Selection of a crystal by energy above the bulk from sheets that contain selenium

Which of 10 sheets that contain selenium had an energy above the bulk of 0.19 J/m², to within 0.01 J/m², was determined by calculating one candidate at a time with LDA in GPAW 26.7.0.

Before the search, the layer spacing of each candidate was known from earlier calculations. The values were these.

```
candidate      form  layer spacing (Å)
WSe2       2 layers               6.41
Ga2TeSe    3 layers               7.99
Ga2SeS     4 layers               7.86
MoSe2      5 layers               6.33
InSe       2 layers               8.23
HfSeS      2 layers               5.75
Ni2TeSe    2 layers               5.39
HfTeSe     2 layers               6.31
HfSe2      3 layers               5.99
TaSe2      3 layers               6.32
```

Earlier results for sheets that contain selenium had shown that those with a larger layer spacing mostly had a lower energy above the bulk. This guided the choice of candidates.

The search started with InSe, for which the result was 0.16 J/m². The value lay below the target. Ga2TeSe, with a smaller layer spacing of 7.99 Å, was calculated next and gave 0.15 J/m². With Ga2TeSe, the result went the wrong way despite the rule of thumb, which showed that the layer spacing alone did not settle the matter. The search was continued. Since the value was below the target, the search moved to a smaller layer spacing with Ga2SeS, at 7.86 Å, which gave 0.14 J/m². Against the rule of thumb, the result for Ga2SeS lay further from the target than before. The layer spacing thus did not account for everything, and the search proceeded. Since the value was below the target, the search moved to a smaller layer spacing with WSe2, at 6.41 Å, which gave 0.20 J/m². With this result, the crystal that had been sought was found after four runs.